Using PBE+D3(BJ) in GPAW, I searched for the pressure at which ScAuCl4 (C2/m) has a density of 4.5 g/cm³, to within 0.1 g/cm³. The available runs cover 0, 1.5, 3 and 6 GPa and nothing in between.

The run at 0 GPa comes out at 4.1 g/cm³. With the value too low, I used what is known from physics: pressure raises the density. That pointed me to 1.5 GPa, and the run gave 4.5 g/cm³. That is close enough, so no further runs were needed.